Calculations with rev-vdW-DF2 in VASP locate the biaxial strain in the (010) plane at which the volume per atom of VReMo2S8 (Imm2) comes to 16.844 Å³, accepting a deviation of 0.070 Å³. We compute this quantity only at -2.4, -1.2, 0, +1.2 and +2.4 %.

The first run, at 0 %, gives 17.513 Å³. So far the value is too high. The known trend that stretching a crystal usually gives it more volume points toward -1.2 %, and the run there produces 17.186 Å³. Drawing a straight line through the two latest results places the target at about -2.5 %. At the nearest setting, -2.4 %, we find 16.861 Å³. This run satisfies the tolerance and completes the search.